Control of the pressure to set the minimum direct gap of SrCaSn2O6 (Fm-3m)

We determine the pressure at which the minimum direct gap of SrCaSn2O6 (Fm-3m) reaches 1.87 eV within 0.03 eV, using optB86b-vdW calculations in VASP. Geometries were taken from a preceding PBEsol relaxation. Calculations are available only at the following settings: 0, 2.5, 5 and 7.5 GPa.

The first setting, 7.5 GPa, yields 2.24 eV. An extreme setting was tried first. Its result was too high, which leaves only the settings on one side of it. Of these, 5 GPa is run next and gives 2.06 eV. From a straight line through the last two runs, the target lies at about 2.4 GPa. The run at 2.5 GPa, the closest available setting, gives 1.87 eV. With this result inside the tolerance, the search concludes after three runs.